The question here is at which pressure the shortest interatomic distance of ZnO (wurtzite) comes to 1.916 Å, to within 0.005 Å. Calculations with PBEsol in the unnamed plane-wave code are used to find it. Calculations can be run only at the settings -2, -1, 0, 0.9, 2.1, 4.5, 9, 15, 22.5 and 30 GPa.

A first run at 30 GPa gives a value of 1.874 Å. We know that pressure usually brings the atoms closer together. With the current value too low, this points to 2.1 GPa as the next setting, and the run there gives 1.960 Å.

By a linear estimate through the last two runs, the target lies near 16.37 GPa. The run at 15 GPa, the nearest available setting, gives 1.914 Å. Since this falls within the tolerance, the search ends after three runs.